This entry follows a search among 14 crystals of space group Cm that contain sulfur for a band gap of 0.600 eV, to within 0.070 eV. Each candidate was calculated in turn with PBEsol in VASP. The geometries used here come from an earlier relaxation with PBE, not with the method that produced the tabulated values. The mean atomic mass of every candidate is already known and is listed below.

\begin{tabular}{lr}
\hline
candidate & mean atomic mass (u) \\
\hline
Ag2Sb2Te3S3 & 93.8 \\
MnZnSeS & 57.8 \\
Cs5AgSe2S & 106.9 \\
GeSnTeS & 87.8 \\
Ti4SN4O & 29.6 \\
Ge2TeS & 76.2 \\
ZnFeSeS & 58.1 \\
Cs5AgSeS2 & 101.7 \\
Ag2As2Te3S3 & 84.5 \\
ZnHgS2 & 82.5 \\
Ag2Bi2Te3S3 & 111.3 \\
In2Te2S & 103.4 \\
ZnBe3TeSe2S & 51.3 \\
Na4SiGeS6 & 32.1 \\
\hline
\end{tabular}

For crystals of space group Cm that contain sulfur, previous calculations suggest a simple rule: where the mean atomic mass is higher, the band gap is mostly smaller. The next candidate is picked accordingly.

A first calculation for Ti4SN4O yields a band gap of 1.723 eV. The result lies above the target. We therefore moved to a higher mean atomic mass and tried Ge2TeS (76.2 u), which gives 0.610 eV. The search is finished: this is the crystal that was sought, found after two runs.